Which of 8 crystals of space group R3 that contain oxygen has a band gap of 3.651 eV, within 0.100 eV? Calculations with PBE0 in VASP 6.6.1, one candidate at a time, can find out. Structural relaxation was done beforehand, with r2SCAN.

Each candidate comes with a known mean atomic mass, shown in the following table.

| candidate | mean atomic mass (u) |
|---|---|
| ScIn3O6 | 48.5 |
| Sc3GaO6 | 30.1 |
| Y2GaTlO6 | 54.8 |
| Li7TaO6 | 23.3 |
| LaFeBi2O6 | 70.9 |
| Li7VO6 | 14.0 |
| Al3In3WO12 | 42.2 |
| Li7NbO6 | 17.0 |

Guided by earlier results for crystals of space group R3 that contain oxygen, the search relies on the finding that those with a higher mean atomic mass mostly show a smaller band gap.

A calculation for ScIn3O6 opens the search and yields 4.406 eV. Above the target, then. Next in line is Y2GaTlO6, chosen for its higher mean atomic mass of 54.8 u, and it gives 3.652 eV. This crystal fits, and the search ends here.